Among 13 crystals of space group Cm that contain phosphorus, the aim is to find one with a formation energy of -0.25 eV/atom, within 0.02 eV/atom. The formation energy is calculated with PET-OMat-S+D3(BJ) in UPET, one candidate at a time.

Previous calculations have determined the mean nearest-neighbour distance of all candidates. The table gives these results.

```
candidate       mean nearest-neighbour distance (Å)
TaNb3As2P2                                    2.538
AlGaIn3AsP4                                   2.427
GaIn4AsP4                                     2.486
AlInSbP                                       2.486
Al3Ga2InP6                                    2.368
Al2Ga5InP8                                    2.366
Al2GaP3                                       2.358
In2AsP                                        2.576
Al5In3Sb4As2P2                                2.516
AlIn4Sb2P3                                    2.537
GaInSbP                                       2.492
Ga5As4P                                       2.421
Al2In3SbP4                                    2.463
```

Earlier results for crystals of space group Cm that contain phosphorus show that a larger mean nearest-neighbour distance mostly goes with a higher formation energy. This trend guides the choice of candidates.

The calculation begins with GaIn4AsP4 and yields -0.21 eV/atom. Since the result is too high, a candidate with a smaller mean nearest-neighbour distance is chosen. Al2In3SbP4 has a mean nearest-neighbour distance of 2.463 Å and gives -0.25 eV/atom. It meets the target of -0.25 eV/atom within the tolerance. The search ends after two runs.